**Finding the biaxial strain in the (100) plane that gives Ta2Te2O9 (Fdd2) a chosen density**

For Ta2Te2O9 (Fdd2), the biaxial strain in the (100) plane is sought at which the density comes to 6.97 g/cm³ (within 0.01 g/cm³). The runs use PBEsol in VASP. The accessible settings are limited to 0, +0.5, +1 and +1.5 %.

The first run, at 0 %, gives 7.03 g/cm³.
+1 % is chosen next, because the value is too high and stretching a crystal usually lowers its density. It gives 6.91 g/cm³.
A linear estimate from the last two runs gives about +0.50 %. The next run uses the nearest setting, +0.5 %, and gives 6.97 g/cm³.
The target 6.97 g/cm³ is met within the tolerance, and the search ends.